Formation energy as a selection criterion for crystals that contain germanium

Among 13 crystals that contain germanium we look for a crystal whose formation energy is −0.314 eV/atom to within 0.020 eV/atom. Each candidate is calculated separately with PBE+D3(BJ), using GPAW 26.7.0.

The search is guided by the mean atomic mass, which is known for all candidates:

```
candidate            mean atomic mass (u)
GePbCO (P3m1)                       76.96
Ge5Se7S3 (Cm)                       67.48
Ge4Se3S5 (P3m1)                     57.31
CrWGe2Te6 (R3)                     114.67
GeSn3O8 (P2/m)                      46.40
GeSe2 (Ibam)                        76.86
Ge2Se3S (Cm)                        69.04
WGe2 (I4/mmm)                      109.70
GeAsSe (Pnna)                       75.51
Ni2Ir3Si3Ge2 (Cmmm)                 92.36
GeS2 (I-42d)                        45.58
SiGeSe2S2 (P2_1/m)                  53.80
BaGeAs2 (P3m1)                      89.95
```

The choice is guided by a trend seen in earlier results for crystals that contain germanium: where the mean atomic mass is higher, the formation energy is mostly higher. The search begins with WGe2, and the result is −0.046 eV/atom. A candidate with a lower mean atomic mass should bring the value down. The next one is Ni2Ir3Si3Ge2, whose mean atomic mass is 92.36 u, and it gives −0.324 eV/atom. The search ends here after two runs: this crystal meets the target.